Search over biaxial strain in the (0001) plane for a target band gap in BP (P6_3/mmc)

At which biaxial strain in the (0001) plane does the band gap of BP (P6_3/mmc) come to 1.274 eV, within 0.005 eV? This is determined by calculations with HLE17 in VASP. Relaxation of the structures had been done separately with r2SCAN+rVV10. Only -1.5, -0.75, 0, +0.75 and +1.5 % are available as settings for the runs.

The initial calculation is made at 0 % and returns 1.235 eV. Since the value is too low and one run does not show the trend, the next run is at -1.5 %. Result: 1.184 eV. Since the last step increased the deviation, the search switches to +0.75 %, which yields 1.257 eV. A straight line through the two latest points meets the target near +1.27 %, so +1.5 % is chosen. Result: 1.276 eV. The search ends here, since the result is close enough to the target. Total: four runs.